Among 10 films that contain bismuth, we search for one with an ionisation energy of 9.290 eV, within 0.100 eV, calculating each candidate in turn with PBE in VASP.

From earlier calculations, the band gap of each candidate is known. The values are as follows.

```
candidate          crystal structure    film  band gap (eV)
Bi2TeO2(101)                  I4/mmm   3.8 Å          0.946
Na6BiSb(11-20)                 P-6m2  10.9 Å          0.277
LuScBiSb(11-20)                  R3m   4.3 Å          0.496
CsBiF6(11-20)                    R-3   4.1 Å          3.166
Bi2Sb2Te3Se3(010)                 Cm   6.3 Å          0.710
Ba3BiN(10-10)               P6_3/mmc  20.2 Å          0.459
LiBiI4(110)                     Imma  12.5 Å          1.937
TlBiS2(11-20)                   R-3m   8.3 Å          1.566
RbBiO2(001)                     C2/c  12.6 Å          2.091
Ga2BiSb(11-20)                   R3m   8.9 Å          0.277
```

Earlier results for films that contain bismuth show that those with a larger band gap mostly have a higher ionisation energy as well. This trend guides the choice of candidates.

1. The first candidate is Ga2BiSb(11-20), and its ionisation energy comes out at 4.265 eV.
2. To raise the value, we try CsBiF6(11-20), with a band gap of 3.166 eV, which is larger. It returns 9.355 eV.

That matches the target of 9.290 eV, and the search ends after two runs.